# A screen of crystals that contain aluminium for a given mean nearest-neighbour distance

The aim is to find, among 13 crystals that contain aluminium, one with a mean nearest-neighbour distance of 2.362 Å (tolerance 0.030 Å). Candidates are calculated one by one using PET-OMat-S+D3(BJ) in UPET. Each candidate's mean atomic mass, known in advance, is as follows.

| candidate | structure | mean atomic mass (u) |
|---|---|---|
| AlP | wurtzite | 29 |
| Al2GaInN4 | P4/mmm | 37 |
| AlInBi2 | P-4m2 | 140 |
| AlIn3Se4 | P1 | 86 |
| Al2InN3 | P3m1 | 35 |
| Al2Ga3As5 | Imm2 | 64 |
| Na2AlCoO4 | C2/m | 24 |
| ScAlN2 | C2 | 25 |
| ScAl3N4 | Cm | 23 |
| RbAlF4 | P4/mbm | 31 |
| Al2GaAs2P | Imm2 | 51 |
| Sc3AlGaN5 | I4mm | 30 |
| CsAlF4 | P4/mmm | 39 |

Earlier work on crystals that contain aluminium suggests that their mean atomic masses and mean nearest-neighbour distances mostly rise together, a higher mean atomic mass going with a larger mean nearest-neighbour distance. That guided the selection here. The first candidate is ScAlN2, with a mean nearest-neighbour distance of 2.065 Å. The value is below the target, so Al2GaAs2P is chosen for its higher mean atomic mass of 51 u. Its result is 2.392 Å. This crystal meets the target within the tolerance, and the search finished after two runs.